We screen 15 crystals of two elements for a minimum direct gap of 7.8 eV, within 0.2 eV, calculating one candidate after another with PBEsol0 in VASP 6.6.1. The calculations use structures relaxed with PBE.

Known values of the mean atomic mass for the candidates:

| candidate | structure | mean atomic mass (u) |
|---|---|---|
| ZrO2 | fluorite | 41.07 |
| InAs | zinc blende | 94.87 |
| HgS | wurtzite | 116.33 |
| TiO2 | Pbca | 26.62 |
| TiO2 | fluorite | 26.62 |
| SiO2 | rutile | 20.03 |
| CaTe2 | Pa-3 | 98.43 |
| TiO2 | P4_2/mnm | 26.62 |
| InN | wurtzite | 64.41 |
| MgTe2 | Pa-3 | 93.17 |
| Si7Sn | P-43m | 39.41 |
| SrTe2 | Pa-3 | 114.27 |
| ScN | P6_3/mmc | 29.48 |
| SnO2 | Pbcn | 50.24 |
| ZrO2 | Pbcn | 41.07 |

In crystals of two elements, earlier results link a higher mean atomic mass mostly to a smaller minimum direct gap. This trend guides which candidate comes next.

First, SnO2 is calculated: 3.3 eV.

This is too low, so a crystal with a lower mean atomic mass is next: SiO2, at 20.03 u. It gives 7.9 eV.

This is within tolerance of the target, 7.8 eV, so this crystal is the one sought. The search took two runs.